We look for the biaxial strain in the (0001) plane that brings the minimum direct gap of SiGe5 (P-3m1) to 0.572 eV, with a tolerance of 0.020 eV, using r2SCAN calculations in GPAW. Calculations are possible at -3, -2, -1 and 0 %, but not at any setting in between.

At -1 %, the first calculation gives 0.383 eV.

The value is too low. A second run, at 0 %, is needed to see which direction helps, and it gives 0.228 eV.

A straight line through the last two runs reaches the target at about -2.2 %. The nearest available setting is -2 %, which gives 0.510 eV.

We are getting closer but have not yet reached the target. A run further on, at -3 %, gives 0.568 eV.

As this falls within the tolerance, we stop the search, having made four runs in total.